We want the share of Sc replaced by Y that brings the mean nearest-neighbour distance of ScB2 (P6/mmm) to 2.128 Å. A deviation of up to 0.006 Å is accepted. The runs use r2SCAN, in VASP. Calculations can be run at 0, 25, 50, 75 and 100 %, and at no other setting.

At 100 %, the starting point, the value is 2.175 Å. The first setting was the outermost one available. Its value was too high. So the remaining choices all lie on one side. We try 50 % next and obtain 2.087 Å. From the last two runs, a linear estimate gives roughly 73 %. The closest setting we can use is 75 %. There the value is 2.129 Å. This is close enough: 2.129 Å at 75 %. The search is over after three runs.